Picking from crystals that contain nitrogen by effective hole mass

Search among 11 crystals that contain nitrogen for an effective hole mass of 0.33 mₑ, tolerance 0.02 mₑ. Each candidate run separately with optB88-vdW in CP2K 2026.2. Crystal structures: relaxed with PBE first. The values here were calculated on those. Each candidate already has a calculated minimum direct gap. The values are below.

```
candidate   structure  minimum direct gap (eV)
Sc2Ga2InN5       R-3m                      1.4
Sc5Al3N8         P2/m                      0.6
Sc5InN6          C2/m                      1.6
Zr3Sn3N8         Imm2                      0.9
AlGaB2N4         P3m1                      3.7
AlGaBN3          P3m1                      3.2
ScGaBN3          P3m1                      2.4
Al2GaB2N5         R3m                      3.5
GaInBN3          P3m1                      0.8
InBN2             R3m                      0.8
Al4PN3             Pm                      0.6
```

For crystals that contain nitrogen, a larger minimum direct gap mostly goes with a larger effective hole mass. That is from earlier results. We use it to pick the next candidate. Al2GaB2N5 first. Result: 0.66 mₑ. Over target, so smaller minimum direct gap next. Candidate Sc2Ga2InN5, minimum direct gap 1.4 eV. Result: 0.72 mₑ. Sc2Ga2InN5 moved away from the target, against the rule of thumb. So minimum direct gap is not all that counts. Search continues. Over target, so smaller minimum direct gap next. Candidate Sc5Al3N8, minimum direct gap 0.6 eV. Result: 0.33 mₑ. That matches the target of 0.33 mₑ. This is the crystal we looked for.